Screening crystals that contain chlorine by band gap

The task is to find which of 8 crystals that contain chlorine has a band gap of 0.653 eV, to within 0.030 eV. We work through the candidates one by one. The calculations use PBE+rVV10L in VASP. The crystal structures were relaxed with rev-vdW-DF2 before these calculations.

The table below gives the known mean atomic mass of every candidate.

| candidate | structure | mean atomic mass (u) |
|---|---|---|
| ScAuAsCl | P3m1 | 88 |
| PdBrCl | P2/c | 74 |
| PdBrCl | Cc | 74 |
| AlAuAsCl | P3m1 | 84 |
| TlAuAsCl | P3m1 | 128 |
| InAuAsCl | P3m1 | 106 |
| SnPbCl4 | P2/m | 78 |
| PdCl2 | C2/c | 59 |

The choice was guided by earlier results for crystals that contain chlorine. In that group, those with a higher mean atomic mass mostly have a smaller band gap. Our first candidate is PdBrCl (Cc), with a calculated band gap of 0.587 eV. This is too low. So we pick a crystal with a lower mean atomic mass: PdCl2, with 59 u. It gives 0.666 eV. This is within the tolerance of the target. So this is the crystal we were looking for.